**Searching crystals of space group I4mm for a target formation energy**

To find a crystal with a formation energy of −0.8179 eV/atom within 0.0500 eV/atom among 9 crystals of space group I4mm, candidates are calculated one after another with PBE in VASP.

The following table collects the mean nearest-neighbour distance of each candidate from earlier calculations.

```
candidate  mean nearest-neighbour distance (Å)
TiAlAg                                   2.769
ZnSn2PbO4                                2.182
GaIn4As4N                                2.541
AlCoAg                                   2.518
Sr3FeWO7                                 2.108
Zr2V3C2N3                                2.071
CeIrSi3                                  2.519
LaNi2SiBi                                2.542
Ba4BiSb                                  3.603
```

Within crystals of space group I4mm, those with a larger mean nearest-neighbour distance have mostly shown a higher formation energy in earlier results, and the selection follows this rule.

For GaIn4As4N, the first candidate, the result is 0.1383 eV/atom. A value that is too high calls for a smaller mean nearest-neighbour distance, so Zr2V3C2N3, whose mean nearest-neighbour distance is 2.071 Å, is calculated next, giving −0.9043 eV/atom. Following a straight line through the two latest results, the target lies at a mean nearest-neighbour distance near 2.110 Å, so Sr3FeWO7 (2.108 Å), the nearest remaining candidate, is tried and gives −2.3869 eV/atom. Against the rule of thumb, the value for Sr3FeWO7 is further from the target than before. The mean nearest-neighbour distance is therefore not all that counts, and further candidates follow. A value that is too low calls for a larger mean nearest-neighbour distance, so CeIrSi3, whose mean nearest-neighbour distance is 2.519 Å, is calculated next, giving −0.8341 eV/atom. With this result the crystal sought is found, and no further candidates are examined.